I looked for the pressure that brings the lattice parameter c of TaVCo6 (P-6m2) to 3.9964 Å, within 0.0030 Å, using PBEsol in VASP. Only 0, 4, 8 and 12 GPa are available as settings for the runs, so intermediate values can't be checked directly.

The first setting tried is 0 GPa, which gives 4.0319 Å. The value so far is too high. Since pressure usually shortens the lattice parameters, the next setting to try is 4 GPa, which gave 4.0137 Å.

Drawing a straight line through the last two results puts the target at roughly 7.8 GPa. The closest available setting, 8 GPa, gives 3.9966 Å. Good enough, as it's inside the tolerance, and the search ends there.